Adjustment of biaxial strain in the (0001) plane to meet a minimum direct gap specification for Sc2GaN3 (P-3m1)

To find the biaxial strain in the (0001) plane that brings the minimum direct gap of Sc2GaN3 (P-3m1) to 2.500 eV (within 0.002 eV), a series of SCAN calculations was run in GPAW. Prior to the calculations, each structure was relaxed with PBEsol. Runs are available only at -1, -0.5, 0, +0.5 and +1 %.

A first calculation at −0.5 % returns 2.450 eV. A second point is needed to find the direction, as the value is too low. At −1 % it is 2.405 eV. Drawing a straight line through the last two results puts the target near +0.06 %. At 0 %, the nearest setting available, the result is 2.495 eV. Since the last step moved toward the target without reaching it, the next run is at +0.5 %. Result: 2.507 eV. Between 0 % and +0.5 %, which are adjacent settings, the results straddle the target of 2.500 eV. Neither falls within tolerance, so the search stops with no setting found. 0 % comes closest with 2.495 eV, and a straight line between the two results gives roughly +0.21 %.